For Zn5Cd3 (Pmm2), the question is which pressure yields a lattice parameter a of 2.8607 Å within 0.0030 Å. Calculations with PBEsol, carried out in GPAW, provide the answer. No settings other than 0, 3, 6, 9 and 12 GPa were considered in the runs.

Starting at 12 GPa, the result is 2.7968 Å. The current value is too low, and the physics offers a clear guide here: pressure usually shortens the lattice parameters. Following this, the search turns to 9 GPa, where the value is 2.8146 Å. From a linear estimate based on the last two runs, the target should lie near 1.2 GPa. A run at the nearest available setting, 0 GPa, gives 2.8598 Å. The value falls within the tolerance, and the search stops here, having used three runs.